Target pressure of InAs (zinc blende) by varying the uniaxial strain along z

We searched for the uniaxial strain along z that brings the pressure of InAs (zinc blende) to 1.8 GPa within 0.2 GPa, using PBEsol in the unnamed plane-wave code. The calculations are limited to -3, -1.5, -1, -0.5, +0.5, +1, +1.5, +2, +2.5 and +3 %.

The run at +2 % comes first and gives −1.1 GPa. The value so far is too low. Since stretching a crystal lowers the pressure in it, the next setting is +1 %, which gives −0.5 GPa. From a straight line through the last two runs, the estimate is −2.83 %. The run at −3 %, nearest to it, gives 1.8 GPa. That is within tolerance, so no further run is needed. The search took three runs.

The table lists every run above in order.

| strain (%) | pressure (GPa) |
|---|---|
| 2 | −1.1 |
| 1 | −0.5 |
| −3 | 1.8 |